# Point defects in crystals that contain molybdenum: search for a given change in volume per atom

We searched 12 point defects in crystals that contain molybdenum for one with a change in volume per atom of 3.4 % (within 0.1 %). Candidates were calculated one after another with r2SCAN+D3(BJ) in VASP 6.6.1.

Values of distance to the site's neighbours for all candidates were available from earlier calculations:

| candidate | crystal structure | defect | mean distance to neighbours (Å) |
|---|---|---|---|
| Mo2Se3S | P3m1 | 12.5% Nb | 2.552 |
| NbMoSeS3 | P3m1 | 16.7% Cl | 2.566 |
| MoTeSe | Pmn2_1 | 25% As | 2.525 |
| W3MoSe4S4 | Pm | P-doped, cell of 24 atoms | 2.404 |
| MoS2 | R3m | 3.12% As | 2.526 |
| WMoTe2SeS | Cm | Sn-doped, cell of 24 atoms | 2.789 |
| ReMo3S8 | Pmm2 | 12.5% As | 2.550 |
| WMoSeS3 | P3m1 | Nb-doped, cell of 24 atoms | 2.445 |
| ZrMoS4 | P-6m2 | Br-doped, cell of 24 atoms | 2.640 |
| TiMoS4 | P-6m2 | 25% Cl | 2.559 |
| Mo4TeSe3S4 | Pm | 12.5% Nb | 2.472 |
| NbMoSe2S2 | P-6m2 | In-doped, cell of 24 atoms | 2.678 |

The choice followed earlier results for point defects in crystals that contain molybdenum, in which a larger distance to the site's neighbours was mostly accompanied by a larger change in volume per atom. A first calculation for TiMoS4 with 25% Cl gave 1.2 %. Since the result was too low, we chose In-doped NbMoSe2S2, with a larger distance to the site's neighbours (2.678 Å). Its result was 3.4 %. This crystal met 3.4 %, which ended the search after two runs.